The search covers 12 crystals of three elements. Sought: a maximum zone-centre phonon frequency without LO shift of 389.8 cm⁻¹ within 20.0 cm⁻¹, calculated with PET-OMAD-S in UPET, one candidate per run. Candidates and their volume per atom from prior calculations:

```
candidate  structure  volume per atom (Å³)
Ge3Te2S       I4/mmm                  23.6
CaLa2Zr        P-3m1                  32.1
Hf2VN3         P-3m1                  10.4
V2SiC           R-3m                  11.2
WMoSi4          Cmmm                  13.3
Pb2Se3S         Fmm2                  25.4
GaCd3N         Pm-3m                  18.7
NbW2Mo          Imm2                  16.0
CuAu3Sn4        C2/m                  21.4
GaInN2           R3m                  13.4
Ag2SnBr6       Fm-3m                  28.5
KZnSb         P4/nmm                  27.9
```

The choice of candidate relies on earlier results for crystals of three elements, in which a larger volume per atom mostly came with a lower maximum zone-centre phonon frequency without LO shift. For KZnSb, calculated first, the result is 172.7 cm⁻¹. Since the value is below the target, GaCd3N follows, with its smaller volume per atom of 18.7 Å³. It gives 380.6 cm⁻¹. This crystal is the one sought. Search complete.